For Ba2ZrTiO6 (Amm2), the volume per atom is to reach 13.92 Å³, within 0.04 Å³. The biaxial strain in the (100) plane needed for this is found with PET-MAD-S 1.6+D3(BJ) calculations in UPET. The calculations cover only the settings -2, -1, 0, +1 and +2 %.

Starting at +2 %, the value is 14.30 Å³. The result so far is too high. Since stretching a crystal usually gives it more volume, the next setting is +1 %. It gives 14.11 Å³. A linear estimate from the last two runs puts the target near 0.0 %. The closest available setting is 0 %, which gives 13.91 Å³. This is within the tolerance. The search ends here.